Picking a crystal by band gap from crystals of space group P-43m

Among 16 crystals of space group P-43m, I want the one whose band gap comes to 0.788 eV within 0.070 eV. The band gap is calculated with HSE03 in VASP, candidate by candidate. The structures were relaxed beforehand with PBE, not with the method used here. The mean atomic mass is already known for every candidate:

```
candidate  mean atomic mass (u)
CuAg3Cl4                     66
Ge5C3                        50
AlIn3As4                     84
B4Sb3As                      60
Al3InAs4                     62
Si3Ge5                       56
In4As3P                      89
SiSn7                       107
Ga3InAs4                     78
GaIn3As4                     89
SiGe7                        67
In4Sb3P                     107
B4SbAs3                      49
B4Sb3P                       55
Al4Sb3P                      63
In4AsP3                      78
```

My choice follows earlier results for crystals of space group P-43m, in which a higher mean atomic mass mostly came with a smaller band gap. I start with In4Sb3P: 0.000 eV. The result is too low. Next is AlIn3As4, with a mean atomic mass of 84 u, which is lower. It gives 0.582 eV. Too low, so next a crystal with a lower mean atomic mass: Ga3InAs4, at 78 u. It gives 0.471 eV. The result for Ga3InAs4 moved away from the target, against the rule of thumb, so mean atomic mass is not all that counts. I carry on. Since the value is too low, I pick SiGe7, whose mean atomic mass is lower at 67 u. Result: 0.631 eV. A straight line through the last two results puts the target at a mean atomic mass of about 56 u. Of the candidates left, Si3Ge5 is nearest (56 u), and it gives 0.733 eV. This is the crystal I was looking for, and the search ends after five runs.